Finding a crystal with a given Young's modulus among crystals of space group P-4m2

This record follows a search through 11 crystals of space group P-4m2 for a Young's modulus of 45.0 GPa, within 2.0 GPa. Each candidate is calculated in turn with Stillinger-Weber, using LAMMPS 22 Jul 2025. We already have the volume per atom of every candidate from earlier calculations. These values are:

```
candidate  volume per atom (Å³)
ZnCdSe2                  25.110
Cd4TeS3                  26.890
Zn3HgSe4                 24.036
ZnHgTeS                  26.396
CdZnS2                   22.157
Hg4TeS3                  26.993
Hg2TeS                   29.085
Hg4Se3S                  27.351
ZnHg3Te4                 32.269
Hg2SeS                   26.583
CdHgS2                   24.983
```

Among crystals of space group P-4m2, a larger volume per atom has mostly gone with a lower Young's modulus in earlier results. We use this to pick the next candidate.

For the first candidate, Hg4Se3S, the Young's modulus comes out as 53.5 GPa. Since the result exceeds the target, the next choice is Hg2TeS, whose volume per atom of 29.085 Å³ is larger. It yields 44.6 GPa. Hg2TeS meets the target with 44.6 GPa. The search took two runs.